**Identifying a crystal with a prescribed maximum atomic spin moment among crystals of space group C2/m**

The aim is to identify which of 10 crystals of space group C2/m has a maximum atomic spin moment of 2.7 μB, to within 0.1 μB. The maximum atomic spin moment is calculated with LDA in CP2K 2026.2, one candidate at a time. Earlier calculations provide the mean nearest-neighbour distance for every candidate. These values are collected below.

\begin{tabular}{lr}
\hline
candidate & mean nearest-neighbour distance (Å) \\
\hline
CrAsSe3 & 2.48 \\
MnI2 & 2.83 \\
NiPS3 & 2.10 \\
CrPTe3 & 2.54 \\
MgVSe2 & 2.62 \\
AlInCu2Sn2O8 & 1.98 \\
CrNiB8 & 1.77 \\
CrPSe4 & 2.27 \\
CrPSe3 & 2.35 \\
MgVS2 & 2.47 \\
\hline
\end{tabular}

In selecting candidates, use is made of the observation, based on earlier results for crystals of space group C2/m, that a larger mean nearest-neighbour distance is mostly associated with a larger maximum atomic spin moment.

Starting with CrAsSe3, the calculated maximum atomic spin moment is 3.0 μB. Since the result exceeds the target, the next candidate is chosen with a smaller mean nearest-neighbour distance. This is MgVS2, with a mean nearest-neighbour distance of 2.47 Å, and its calculation yields 2.7 μB. As this value is within the tolerance of the target, the search is concluded, and this crystal is the one sought.